This experiment determines, with rev-vdW-DF2 in VASP, the share of S replaced by Se at which InS (R-3m) has a lattice parameter a within 0.0080 Å of 4.0568 Å. No setting other than 0, 12.5, 62.5, 87.5 and 100 % can be used in the runs.

Run 1, at 12.5 %, gives 3.9189 Å. The value falls short of the target, and one run does not show which way to go, so 62.5 % is tried next. It gives 3.9978 Å. On a linear estimate the target lies at about 100 %. Of the settings available, 100 % is nearest. It gives 4.0617 Å. This is within the tolerance, and the search ends.